At which biaxial strain in the (0001) plane does NiS (NiAs type) have a density of states near the Fermi level of 0.693 states/eV per atom, to within 0.005 states/eV per atom? Calculations with PBE in the unnamed plane-wave code are used to answer this. For now, the runs are limited to the settings 0, +1.2, +2.4 and +3.6 %.

Starting at 0 %, the calculation gives 0.668 states/eV per atom. Too low at the extreme setting means the remaining settings are all on one side. The next run uses +2.4 % and returns 0.724 states/eV per atom. Following a linear estimate from the last two results, the target lies near +1.1 %, so the next run is at +1.2 %. It gives 0.690 states/eV per atom. That is close enough to 0.693 states/eV per atom, and the search stops after three runs.